The aim is to find which of 15 crystals of space group R3 has a minimum optical phonon frequency of 130.0 cm⁻¹, to within 5.0 cm⁻¹. The minimum optical phonon frequency is calculated with PET-OMat-S in UPET 0.3.1, one candidate at a time. The following table lists the bulk modulus of the candidates, drawn from calculations carried out earlier.

```
candidate   bulk modulus (GPa)
Al2FeRuO6               179.85
NaFeBi2O6                97.85
Zr3Nb3SnSb              111.92
TiCr3O6                 165.51
TiNbMn2O6               148.33
Si3Ge3N8                216.71
AlFeBi2O6               115.73
LaFe2SbO6                99.53
CrFe3Si4                193.36
Co3PdPt3                171.22
Al4NiCu3                124.34
Ru4SiC3                 139.65
Fe4Si3Pb                129.22
NiAuSn2                  92.00
CoAuSn2                  96.43
```

For crystals of space group R3, previous results indicate that the bulk modulus and the minimum optical phonon frequency tend to rise together, a higher bulk modulus mostly accompanying a higher minimum optical phonon frequency. The next candidate is chosen with this in mind.

The first candidate is NaFeBi2O6, with a minimum optical phonon frequency of 107.5 cm⁻¹. Too low, so the search moves to a higher bulk modulus. AlFeBi2O6, at 115.73 GPa, yields 82.8 cm⁻¹. The value for AlFeBi2O6 departs from the target, contrary to expectation from its bulk modulus. Other factors play a part, and the search proceeds. Since the result falls short of the target, TiCr3O6 is chosen next for its higher bulk modulus of 165.51 GPa. Its value is 153.6 cm⁻¹. A linear estimate based on the last two results puts the required bulk modulus at about 148.92 GPa. The nearest candidate left is TiNbMn2O6, with 148.33 GPa, and the calculation gives 130.3 cm⁻¹. Being within the tolerance, this crystal satisfies the search, and no further candidates are examined.